The task is to find the share of Cs replaced by K at which CsF (rock salt) has a volume per atom of 20.99 Å³, within 0.40 Å³, using PBEsol in the unnamed code. Calculations are available only at the following settings: 0, 25, 50, 75 and 100 %.

Starting at 100 %, the value comes out as 18.67 Å³. A value that is too low at an extreme setting leaves one direction open. The search moves to 50 %, which gives 23.22 Å³. Drawing a straight line through the last two results puts the target near 75 %. At 75 %, the nearest setting, the value is 21.19 Å³. With this value inside the tolerance, the search is complete after three runs.

All runs, in the order performed, are collected in the table below.

| share replaced (%) | volume per atom (Å³) |
|---|---|
| 100 | 18.67 |
| 50 | 23.22 |
| 75 | 21.19 |